Tuning the volume per atom of MnCr2O4 (I4_1md) by biaxial strain in the (100) plane

Problem: for MnCr2O4 (I4_1md), which biaxial strain in the (100) plane brings the volume per atom to 10.64 Å³ within 0.02 Å³? Each trial is a PBEsol calculation in VASP 6.6.1. The available settings are limited to -1.5, 0, +1.5 and +3 %.

The first run, at 0 %, gives 10.33 Å³. So far the result is too low, and stretching a crystal usually gives it more volume. This points to +3 %, which gives 10.64 Å³. Close enough to 10.64 Å³, within the tolerance. Done.